# Search for the biaxial strain in the (0001) plane that gives Sb2TeSe2 (R-3m) the wanted maximum zone-centre phonon frequency without LO shift

At which biaxial strain in the (0001) plane does the maximum zone-centre phonon frequency without LO shift of Sb2TeSe2 (R-3m) reach 189 cm⁻¹, within 1 cm⁻¹? This was determined with PBE+D3(BJ) calculations in CP2K 2026.2. At -2, -1, 0, +1 and +2 %, and at no other setting, runs could be performed.

The first run, at 0 %, gives 193 cm⁻¹. To see which way to move from a value that is too high, the setting is changed to +2 %, where the result is 185 cm⁻¹. The linear estimate based on the last two runs is about +1.0 %. Running at the nearest available setting, +1 %, yields 189 cm⁻¹. With this value inside the tolerance, the search is complete.